We search 8 crystals that contain oxygen for a crystal whose band gap is 1.75 eV to within 0.20 eV. Each candidate is calculated separately with r2SCAN+rVV10, using the unnamed plane-wave code.

The formation energy of each candidate is known from earlier calculations and is listed in the table below.

| candidate | formation energy (eV/atom) |
|---|---|
| Sr2CaCu2Sb2O8 (I4/mmm) | -1.849 |
| MgZnAl2Ga2O8 (Imm2) | -2.682 |
| Cs2Ge2O3 (R-3m) | -1.557 |
| Sr2CaZn2Sb2O8 (I4/mmm) | -1.957 |
| La2HfPbO6 (R-3) | -3.193 |
| ScAuO2 (P6_3/mmc) | -2.466 |
| Ca3ZnO4 (P4/mmm) | -2.798 |
| Ca3MgO4 (P4/mmm) | -3.126 |

For crystals that contain oxygen, earlier results suggest that the band gap is mostly smaller where the formation energy is higher. We use this as a guide.

1. The search begins with Sr2CaCu2Sb2O8, for which the band gap is 0.00 eV.
2. This is too low, so we move to a crystal with a lower formation energy: ScAuO2, with -2.466 eV/atom. It gives 2.21 eV.
3. This is too high, so we move to a crystal with a higher formation energy: Sr2CaZn2Sb2O8, with -1.957 eV/atom. It gives 0.00 eV.

The outcome of this search is negative. Based on the results in hand and on the rule that steered the choice of candidates, we expected the right crystal to have a formation energy somewhere between -2.466 eV/atom and -1.957 eV/atom. The remaining candidates all lie outside that range, so no further run was set up. Of the crystals computed, ScAuO2 gave the nearest value, 2.21 eV.